The question here is at which share of Br replaced by I the volume per atom of CsPbBr3 (Pnma) reaches 46.3 Å³, within 0.4 Å³. We answer it with PET-MAD-S 1.6 calculations in UPET 0.3.1. The available settings are limited to 0, 33.3, 50, 75 and 100 %.

The first run, at 50 %, gives 42.6 Å³. That is too low, and a single run doesn't tell us which way to go, so a second run is made at 33.3 %. It gives 41.2 Å³. Drawing a straight line through the last two results, we expect the target near 94 %. We take the closest available setting, 100 %, and get 46.1 Å³. This lies within the tolerance around the target of 46.3 Å³, and the search stops after three runs.